**Search among crystals of space group I-42d for a prescribed volume per atom**

Among 11 crystals of space group I-42d, a crystal with a volume per atom of 29.552 Å³, within 0.700 Å³, was sought. The volume per atom was calculated for one candidate at a time with PBEsol in VASP.

Known values of the mean atomic mass for the candidates are as follows.

| candidate | mean atomic mass (u) |
|---|---|
| SiO2 | 20 |
| Al2CS | 25 |
| Cd2TeS | 96 |
| GePbP2 | 85 |
| AlInP2 | 51 |
| CdSnP2 | 73 |
| LiTlSe2 | 92 |
| NaGaTe2 | 87 |
| CdGeP2 | 62 |
| NaGaS2 | 39 |
| NaAlTe2 | 76 |

Earlier results for crystals of space group I-42d show that those with a higher mean atomic mass mostly have a larger volume per atom. This trend guided the choice of candidates.

The calculation for GePbP2, taken first, yields 22.933 Å³. The result is too low. The next candidate, LiTlSe2, has a higher mean atomic mass (92 u) and gives 26.778 Å³. This is below the target, so a crystal with a higher mean atomic mass was chosen next: Cd2TeS, whose mean atomic mass is 96 u. It gives 29.131 Å³. The result matches the target of 29.552 Å³ within the tolerance, so this is the crystal sought.